We want the strain normal to the plane of AlInCu2S4 (I-4) to come to -2.61 %, within 0.20 %, by changing the biaxial strain in the (001) plane. Calculations with PBE in VASP 6.6.1 show when it does. The choice is limited to -2, -1, +1 and +2 %, the only settings at which runs can be made.

Start with -2 %: the result is 2.47 %. So far the result is too high. We know that a crystal that is stretched in a plane usually gets thinner across it, so we move to +1 % and get -1.25 %.

Draw a straight line through the last two results: it hits the target near +2.1 %. The nearest setting we can use is +2 %, and it gives -2.50 %. This is within the tolerance, so the search stops here.